Target: maximum zone-centre phonon frequency without LO shift of Pd2TeSe (P-6m2) equal to 171.1 cm⁻¹, tolerance 1.0 cm⁻¹. Variable: biaxial strain in the (0001) plane. Method: PBE. Program: VASP. Runs are available only at the following settings: -2, -1, 0, +1 and +2 %.

Run 1, at 0 %: 173.6 cm⁻¹. Since the value exceeds the target and a single point gives no slope, a run at +1 % follows. Result: 180.2 cm⁻¹.

Since the last step increased the deviation, the search moves to -1 %, on the other side. It gives 167.3 cm⁻¹. Between -1 % and 0 %, two neighbouring settings, the computed value passes through the target of 171.1 cm⁻¹. Neither run lies within the tolerance, however. The nearest value, 173.6 cm⁻¹, belongs to 0 %. A linear fit through both results reaches the target at about -0.4 %.